The aim of this search is to find the biaxial strain in the (001) plane at which the volume per atom of NbO (Pm-3m) reaches 13.147 Å³, within 0.040 Å³. The question is answered with MACE-MPA-0 calculations in MACE. The calculations are possible at the settings -2, -1, 0, +1 and +2 % and at no others.

The first calculation, at 0 %, gives 12.785 Å³. Stretching a crystal usually gives it more volume, as is known from physics. With the current value too low, this fixes the side on which the next setting lies, and +2 % was therefore run. Its result was 13.146 Å³. This is within the tolerance, and the search ends here after two runs.